This search looks for a minimum direct gap of 1.726 eV, within 0.200 eV, among 12 crystals of three elements, calculating one candidate at a time with BLYP in Quantum ESPRESSO 7.5. Structures come from a prior relaxation with PBEsol. The mean atomic mass is already known for every candidate:

```
candidate,structure,mean atomic mass (u)
MgBe3Te4,P-43m,70
Rb2PtS2,Immm,86
ZnCdTe2,R3m,108
NbAsO5,P4/nmm,35
ZnCdTe2,I-42d,108
Si3Ge3N8,R3,30
ZnTeO4,F-43m,43
Na4LiF5,R-3m,19
AlTlP2,R3m,73
TaAgO3,R-3c,67
Ge3SnTe4,Cm,106
NaPF6,R-3,21
```

For crystals of three elements, earlier results show mean atomic mass and minimum direct gap mostly moving in opposite directions. A higher mean atomic mass therefore points to a smaller minimum direct gap. The first run, on Ge3SnTe4, yields 0.316 eV. Too low, so the search moves to a lower mean atomic mass and takes Rb2PtS2 (86 u), which yields 1.924 eV. The search ends here. This crystal meets the target of 1.726 eV.